**Biaxial strain in the (0001) plane required for a given volume per atom of SiC (P6_3mc)**

Target: a volume per atom of 10.867 Å³ for SiC (P6_3mc), within 0.020 Å³. Variable: biaxial strain in the (0001) plane. Method: MACE-MPA-0 in MACE 0.3.16. For this search, runs are limited to -0.8, 0, +0.8 and +1.6 %.

A first calculation at 0 % gives 10.561 Å³. +0.8 % is chosen next because the value so far is too low and stretching a crystal usually gives it more volume. It gives 10.710 Å³. Fitting a straight line to the last two results puts the target near +1.64 %. The run is made at +1.6 %, the nearest available setting, and gives 10.861 Å³. That lies within the tolerance, so no further run is needed. Total: three runs.

All runs are collected in the following table in chronological order.

| strain (%) | volume per atom (Å³) |
|---|---|
| 0 | 10.561 |
| 0.8 | 10.710 |
| 1.6 | 10.861 |